At which biaxial strain in the (010) plane does SrCaTi2O6 (Cmcm) have a density of 4.57 g/cm³, within 0.01 g/cm³? Calculations with rigid-ion Morse in LAMMPS 22 Jul 2025 provide the answer. We cannot choose the setting freely, because runs are possible only at -2.25, -1.5, -0.75 and 0 %.

The first run, at 0 %, gives 4.54 g/cm³.

Our current result is too low. We know from physics that stretching a crystal usually lowers its density. This points to -0.75 % as the next setting, and the calculation gives 4.57 g/cm³. Since this lies within the tolerance, no further runs are needed. In total the search took two runs.